**Pressure required for a specified product of resistivity and mean free path in ScSb (rock salt)**

The task is to determine the pressure that brings the product of resistivity and mean free path of ScSb (rock salt) to 41.304 ×10⁻¹⁶ Ω m² within 0.400 ×10⁻¹⁶ Ω m². All runs use r2SCAN in the unnamed code. The set of permitted settings is 0, 1.5, 3 and 6 GPa. Runs outside this set are not possible.

At 1.5 GPa, the first result is 46.831 ×10⁻¹⁶ Ω m². The result is above the target. A second run at 0 GPa is needed to see which way to go, and it gives 49.780 ×10⁻¹⁶ Ω m². The last two runs, joined by a straight line, give an estimate of about 4.3 GPa. The next run is at 3 GPa, the nearest setting available, and gives 44.577 ×10⁻¹⁶ Ω m². By a linear estimate, the target lies at about 4.9 GPa. Running at the nearest available setting, 6 GPa, gives 41.431 ×10⁻¹⁶ Ω m². This is within tolerance of the target, and the search ends.